Search for GaAlAs2 (P-4m2): at what pressure is the lattice parameter c equal to 5.68 Å, within 0.01 Å? Each run is a PBEsol calculation in GPAW 26.7.0. Runs are available only at 0, 1, 2 and 3 GPa.

Run 1 at 3 GPa gives 5.60 Å. The value so far is too low. Since pressure usually shortens the lattice parameters, the next setting is 2 GPa. It gives 5.63 Å.

By a straight line through the last two results, the target lies near 0.3 GPa. So the next run is at 0 GPa. It gives 5.68 Å. This meets the target of 5.68 Å. No further runs.